**Screening crystals that contain barium by formation energy**

The question is which of 11 crystals that contain barium comes within 0.090 eV/atom of a formation energy of −1.403 eV/atom. Calculations with MACE-MPA-0 in MACE 0.3.16 check one candidate at a time.

Each candidate already has a calculated volume per atom. The values are these:

```
candidate   structure  volume per atom (Å³)
Ba3Ta2O8         R-3m                  18.4
BaTiSe3          P4mm                  26.6
BaPdS3       P6_3/mmc                  23.0
Ba4BiPS          I4mm                  41.8
Ba2AlOsS6       Fm-3m                  22.0
BaNb2PbO6      P4/mmm                  14.2
BaCa2Ti3O9       Cmmm                  12.2
BaSrRu2O6        Amm2                  13.2
BaSc2HfO6         R32                  13.5
BaNaCeAsO6      F-43m                  13.9
Ba3HfTi2O9     P4/mmm                  13.7
```

The choice follows a trend seen in earlier results for crystals that contain barium. Those with a larger volume per atom mostly have a higher formation energy.

The first calculation treats BaSc2HfO6 and yields −3.310 eV/atom. That is too low, so the next candidate has a larger volume per atom: BaTiSe3, at 26.6 Å³. It gives −1.432 eV/atom. This crystal meets the target of −1.403 eV/atom. The search ends after two runs.